### Control of the volume per atom of ScN (rock salt) by way of the biaxial strain in the (001) plane

For ScN (rock salt), the volume per atom is to be brought to 11.45 Å³, within 0.02 Å³, by varying the biaxial strain in the (001) plane. Calculations with PBEsol in VASP supply the values. Results can be obtained at 0, +0.8, +1.6 and +2.4 %, but not at intermediate settings.

Starting at 0 %, the calculation returns 11.18 Å³. The value so far is too low. Since stretching a crystal usually gives it more volume, the next setting is +0.8 %. It gives 11.32 Å³.

A linear estimate from the last two results puts the target near +1.54 %. The closest setting available, +1.6 %, gives 11.46 Å³. The search ends here, after three runs. The result is within the tolerance.